To find which of 13 crystals of space group Pm reaches a density of 5.71 g/cm³ within 0.30 g/cm³, we ran PET-OMat-S calculations in UPET, one candidate at a time. We used the known mean atomic mass of the candidates, listed here.

| candidate | mean atomic mass (u) |
|---|---|
| Na6Mn2AsPC2O14 | 23.1 |
| PdPt3Si3Ge | 106.1 |
| HfTi7Si7Ge | 48.9 |
| Si3Ge3N8 | 29.6 |
| La2LuScO6 | 59.4 |
| Zr2TiPdSi4 | 56.1 |
| CoRh | 80.9 |
| Al2GaIn5As8 | 81.1 |
| MgZn3Te2SeS | 73.3 |
| ScAl2InN4 | 33.7 |
| MgCu3O4 | 34.9 |
| ZnCd3Se2S2 | 78.1 |
| AlIn2PN2 | 52.6 |

Earlier results for crystals of space group Pm showed that those with a higher mean atomic mass mostly have a higher density. This guided the choice of candidates.

The search began with HfTi7Si7Ge. Its density was 5.28 g/cm³. Since the result was too low, we chose AlIn2PN2, with a higher mean atomic mass (52.6 u). Its result was 5.16 g/cm³. Against the rule of thumb, AlIn2PN2 took the result further from the target. The mean atomic mass alone did not decide it, and we continued. Since the result was too low, we chose La2LuScO6, with a higher mean atomic mass (59.4 u). Its result was 5.92 g/cm³. This crystal met 5.71 g/cm³, which ended the search after three runs.